Aim: find the biaxial strain in the (10-10) plane at which SrGaGeH (P3m1) has a minimum optical phonon frequency of 101 cm⁻¹, within 1 cm⁻¹. Calculations with PBE in GPAW. Only the following settings are open for runs: -2, -1, 0, +1 and +2 %.

Initial setting 0 %. Result: 108 cm⁻¹.
Above target. To find the direction, a second run at −1 %: 111 cm⁻¹.
The last two runs, joined by a straight line, put the target near +2.3 %. At +2 %, the nearest setting, the result is 100 cm⁻¹.
That meets the target 101 cm⁻¹ within tolerance. Search stopped after three runs.